We want to find the biaxial strain in the (100) plane at which Fe3Ni3Si2 (Pmmm) has a volume per atom of 11.136 Å³, to within 0.005 Å³. The calculations use PBE in VASP. Only the settings -2, -1, 0, +1 and +2 % can actually be computed here.

Starting at -1 %, we obtain 11.018 Å³.

The current value is too low. From physics, stretching a crystal usually gives it more volume, so the search moves on to +1 %. The result is 11.122 Å³.

Still short of the target, so we push on to +2 %, which gives 11.146 Å³.

The results for the neighbouring settings +1 % and +2 % bracket 11.136 Å³, but both fall outside the tolerance. The nearest is +2 %, at 11.146 Å³. If we interpolate in a straight line, the target sits at about +1.6 %.